Find the pressure for which the lattice parameter a of WMoTe4 (Cm) is 13.542 Å, to within 0.020 Å. The lattice parameter a comes from PET-OMat-S+D3(BJ) calculations in UPET. The available settings are 0, 1, 2, 3 and 4 GPa. There are no runs at any other setting.

At 0 GPa, the result is 13.886 Å. Current value: too high. The physics says that pressure usually shortens the lattice parameters, so the next setting is 1 GPa, and it yields 13.740 Å.

A straight line through the last two runs reaches the target at about 2.4 GPa. The nearest available setting is 2 GPa, which gives 13.642 Å. Draw a straight line through the last two points: it hits the target near 3.0 GPa. We take 3 GPa, the closest setting, and get 13.549 Å. Inside the tolerance. The search finishes after four runs.